**Matching a desired electron affinity within films with (110) faces that contain silicon**

The aim is to identify, from 13 films with (110) faces that contain silicon, a crystal whose electron affinity equals 3.9 eV with a tolerance of 0.1 eV. Candidates are calculated one after another with LDA in GPAW 26.7.0.

Earlier calculations provide the band gap for every candidate, as summarised in the following table.

| candidate | crystal structure | film | band gap (eV) |
|---|---|---|---|
| Si6SbN5O3(110) | – | 14 Å, Sb at the surface | 0.7 |
| SiO2(110) | P4_12_12 | 10.5 Å | 2.7 |
| Si(110) | diamond | 9.6 Å, H-capped | 0.9 |
| Si6PN5O3(110) | – | 14 Å, P at the surface | 1.9 |
| Si2N2O(110) | Cmc2_1 | 18.7 Å | 3.8 |
| SiS2(110) | I-42d | 5.7 Å | 2.0 |
| Si4SeO7(110) | – | 12 Å, Se at the surface | 2.4 |
| Si6AsN5O3(110) | – | 14 Å, As at the surface | 0.9 |
| Si4SO7(110) | – | 12 Å, S at the surface | 3.0 |
| SiGe(110) | zinc blende | 9.8 Å, H-capped | 1.0 |
| ZrSiO4(110) | I4_1/amd | 9.3 Å | 4.4 |
| SiC(110) | zinc blende | 6.1 Å, H-capped | 2.4 |
| Sc2Si2O7(110) | C2/m | 10.1 Å | 4.3 |

In the case of films with (110) faces that contain silicon, earlier work shows that a larger band gap is largely associated with a smaller electron affinity, and the search is steered accordingly.

1. The search starts with SiGe(110), yielding 3.6 eV.
2. With the value too low, a smaller band gap is sought, and Si6SbN5O3(110) (0.7 eV) is selected. It returns 4.5 eV.
3. The result is above the target, so Si(110), with a larger band gap of 0.9 eV, is calculated next and gives 3.9 eV.

The target is reproduced within the tolerance, and this crystal is accordingly selected.